### Finding the thickness of a film with (100) faces that gives TaNbN2 (Imm2) the mean nearest-neighbour distance we want

At which thickness of a film with (100) faces does TaNbN2 (Imm2) reach a mean nearest-neighbour distance of 2.1053 Å, within 0.0030 Å? I worked this out with PBEsol calculations in Quantum ESPRESSO 7.5. For the setting itself, the options are limited to 5.8, 7.2, 8.7 and 10.1 Å.

The run at 7.2 Å came first, with 2.0946 Å.
Too low, but with only one run I couldn't tell which way to move. A second run at 10.1 Å gave 2.1208 Å.
With the target between the values at 7.2 Å and 10.1 Å, the next setting was 8.7 Å, which gave 2.1062 Å.
Since that falls inside the tolerance, no further runs were needed. In total it took three runs.